Which of the crystals that contain nickel has the wanted longitudinal speed of sound

The task is to find, among 12 crystals that contain nickel, one with a longitudinal speed of sound of 4.92 km/s, within 0.09 km/s. Candidates are calculated one by one with MACE-MPA-0 in MACE. We start from earlier calculations of the volume per atom. The table gives it for every candidate.

<table>
<tr><th>candidate</th><th>volume per atom (Å³)</th></tr>
<tr><td>MnAl5Co2Ni2 (P4/mmm)</td><td>12.0</td></tr>
<tr><td>YCoNi4 (Cmmm)</td><td>13.7</td></tr>
<tr><td>Ni5PtSi4Ge2 (Pm)</td><td>12.6</td></tr>
<tr><td>HfTi3Ni4Si4 (P-43m)</td><td>14.8</td></tr>
<tr><td>MgNi3C (Pm-3m)</td><td>11.1</td></tr>
<tr><td>SrTiNiAs2 (I-4m2)</td><td>20.6</td></tr>
<tr><td>Al3NiAg (R3m)</td><td>15.4</td></tr>
<tr><td>Ni7Cu4PdSn4 (Pmmm)</td><td>13.7</td></tr>
<tr><td>Al2NiCu (P4/mmm)</td><td>12.5</td></tr>
<tr><td>InCoNi (P3m1)</td><td>14.8</td></tr>
<tr><td>Ti4Ni3PdSi4 (Pm)</td><td>13.7</td></tr>
<tr><td>Fe6Co5Ni (Pmmm)</td><td>11.7</td></tr>
</table>

The choice is guided by earlier results. For crystals that contain nickel, a larger volume per atom mostly means a lower longitudinal speed of sound.

The search begins with Al2NiCu. The result is 6.06 km/s. Too high. Next comes Al3NiAg, whose volume per atom is larger at 15.4 Å³. Its result is 5.06 km/s. This is too high. The next candidate should have a larger volume per atom. SrTiNiAs2, at 20.6 Å³, gives 4.37 km/s. The search ends without a match. The results so far and the search rule place the wanted volume per atom between 15.4 Å³ and 20.6 Å³. None of the untried candidates falls in that range. The closest result was 5.06 km/s, for Al3NiAg.